Among 13 crystals that contain tin, one with a maximum zone-centre phonon frequency without LO shift of 690.5 cm⁻¹, within 20.0 cm⁻¹, is wanted. Calculations with SevenNet-0+D3(BJ) in SevenNet 0.13.0 treat one candidate at a time. Earlier calculations give the volume per atom of every candidate. These values are collected in the following table.

```
candidate           volume per atom (Å³)
TiSnPb2O6 (P4/mmm)                13.071
HfSn3SeS7 (P3m1)                  22.419
BaAl2SnO6 (R32)                   11.188
Si6SnC7 (R3m)                     11.071
Hf2SnPbO6 (Amm2)                  14.255
In4SiSnO10 (Amm2)                 13.489
Ga4SiSnO10 (Amm2)                 11.191
ZnSnN2 (P2_1/c)                   14.286
KLaSn2O6 (P4/mmm)                 13.575
MgZnSn2O6 (R3)                    11.570
Al4SiSnO10 (Amm2)                 10.213
TiSnS4 (P-3m1)                    20.239
Sn2Se3S (C2/m)                    24.232
```

Among crystals that contain tin, a larger volume per atom has in earlier results mostly gone together with a lower maximum zone-centre phonon frequency without LO shift. The search draws on this tendency.

1. A first calculation for TiSnPb2O6 gives a maximum zone-centre phonon frequency without LO shift of 741.8 cm⁻¹.
2. Too high a result points to a crystal with a larger volume per atom. The choice is Hf2SnPbO6, with 14.255 Å³. It yields 704.0 cm⁻¹.

The tolerance is satisfied. The search ends with this crystal.